The aim is to find, among 10 crystals of three elements, a crystal whose shear modulus is 48.96 GPa to within 2.00 GPa. Candidates were calculated one after another using vdW-DF-cx in SIESTA.

Values of the mean nearest-neighbour distance from earlier calculations are available for all candidates and are shown in the table.

```
candidate,structure,mean nearest-neighbour distance (Å)
Na2MgHg,P6_3/mmc,2.966
In2SbP,P-4m2,2.670
Cd2AgAu,Heusler,2.878
Sr3PbO,Pm-3m,2.777
Hg2PI,R3m,2.612
HgPbTe2,R-3m,3.095
SrMgGe,half-Heusler,3.036
Ca3PbO,Pm-3m,2.607
LiNbO3,R3c,1.928
Ba3PbO,Pm-3m,2.945
```

Within crystals of three elements, the mean nearest-neighbour distance and the shear modulus have mostly moved in opposite directions in earlier results, those with a larger mean nearest-neighbour distance having a lower shear modulus. The next candidate is chosen accordingly.

Starting with Hg2PI, the result is 6.59 GPa. The value lies below the target. LiNbO3, whose mean nearest-neighbour distance is smaller at 1.928 Å, is therefore calculated next and gives 60.30 GPa. As the result exceeds the target, the search moves to a larger mean nearest-neighbour distance. The next candidate, Ca3PbO (2.607 Å), yields 49.94 GPa. Since the value is within the tolerance, this crystal is identified as the one sought, and no further candidates need to be examined.